In this example we ask which of 13 crystals that contain cadmium has a minimum direct gap of 1.140 eV, within 0.100 eV. The minimum direct gap is calculated for one candidate at a time, using HSEsol in the unnamed code. The geometry of each crystal was fixed in advance by a relaxation with PBEsol. To guide the search we use the mean atomic mass, which is known for each candidate and shown in the following table.

| candidate | structure | mean atomic mass (u) |
|---|---|---|
| Zn5CdO6 | P3m1 | 45 |
| CdTiO3 | R-3 | 42 |
| Mg3Zn2CdO6 | P31m | 34 |
| Cd4Hg2SeS5 | P3m1 | 91 |
| Cd3HgTeS3 | Cm | 95 |
| Zn3Cd2SeS4 | R3m | 63 |
| K2ZnCdAs2 | P-6m2 | 68 |
| Mg3Cd3SeS5 | Pmm2 | 54 |
| In2CdS4 | spinel | 67 |
| ZnCdO2 | P3m1 | 52 |
| CdZnS2 | P-4m2 | 60 |
| La2TiCdO6 | Fm-3m | 53 |
| Zn5CdTe3Se3 | P3m1 | 88 |

Within crystals that contain cadmium, earlier results show that the minimum direct gap is mostly smaller when the mean atomic mass is higher. This observation guides the choice that follows.

A first calculation is made for CdTiO3. The result is 4.711 eV. The result lies above the target. We therefore turn to Cd3HgTeS3, which has a higher mean atomic mass of 95 u, and obtain 0.864 eV. From a straight line through the last two results we estimate a mean atomic mass of about 91 u. The best match among the remaining crystals is Cd4Hg2SeS5 (91 u), for which we find 1.072 eV. This crystal meets the target within the tolerance, which concludes the search.